The task is to find, among 13 crystals that contain niobium, one with a density of states near the Fermi level of 0.58 states/eV per atom ± 0.02 states/eV per atom. The candidates are calculated one after another with PBEsol in GPAW.

The volume per atom of each candidate is known from earlier calculations and is listed below.

```
candidate          volume per atom (Å³)
NbV2NiSi4 (Pmm2)                   13.2
ZrNbSi4 (Amm2)                     15.5
NbMo (P2/m)                        16.3
NbCoNiIr (Pmmm)                    12.8
Nb2MoCN2 (P3m1)                    10.5
TaNbWSi6 (Fmm2)                    14.1
Nb2Mo2CN3 (P3m1)                   10.3
Ta2Nb (CdI2 type)                  18.2
NbW (P4/mmm)                       16.8
Zr3NbN4 (P-6m2)                    11.3
NbAg (Cmme)                        17.0
ZrHfNbN3 (I4mm)                    11.2
NbMoN2 (I4_1/amd)                  10.2
```

For crystals that contain niobium, earlier results indicate that a larger volume per atom mostly goes with a higher density of states near the Fermi level. The search uses this relation.

We start with NbV2NiSi4, which gives 0.48 states/eV per atom. The value is too low. Moving to a larger volume per atom, we calculate TaNbWSi6, whose volume per atom is 14.1 Å³, and obtain 0.26 states/eV per atom. The result for TaNbWSi6 does not follow the rule of thumb, since it is further from the target. The volume per atom is only part of the picture, and the search goes on. Since the value falls short of the target, we turn to a crystal with a larger volume per atom, NbAg (17.0 Å³). Its result is 0.59 states/eV per atom. This crystal is the one sought, and the search ends.